Which of 13 crystals of space group Cmc2_1 has a minimum direct gap of 3.36 eV, to within 0.20 eV? Calculations with HSE06@PBE in GPAW 26.7.0, one candidate at a time, answer this. Before these calculations, all structures had been relaxed using rev-vdW-DF2.

We already have the mean atomic mass for all the candidates. It is given in the table below.

\begin{tabular}{lr}
\hline
candidate & mean atomic mass (u) \\
\hline
ZrGeTe4 & 112 \\
BrF3 & 34 \\
HfGeTe4 & 127 \\
GeSnSe2 & 87 \\
AsN & 44 \\
Sn2SbS2Cl3 & 66 \\
Sn2SbS2I3 & 100 \\
GePbO2 & 78 \\
Sn2SbS2Br3 & 83 \\
SnPbO2 & 89 \\
HCl & 18 \\
GeSnS2 & 64 \\
ClF3 & 23 \\
\hline
\end{tabular}

In earlier work on crystals of space group Cmc2_1, the minimum direct gap has generally been smaller where the mean atomic mass is higher, so we pick candidates with that in mind. Starting with Sn2SbS2Br3, the result is 1.57 eV. This is below the target, so we move to a crystal with a lower mean atomic mass, namely AsN (44 u), which gives 2.61 eV. Too low, then, so we look for a lower mean atomic mass and pick BrF3 (34 u). The result is 3.95 eV. The results gathered so far, together with the search rule, narrow the mean atomic mass of the wanted crystal to between 34 u and 44 u. As there are no untried candidates in that range, the search ends here. The closest we got was BrF3's value of 3.95 eV.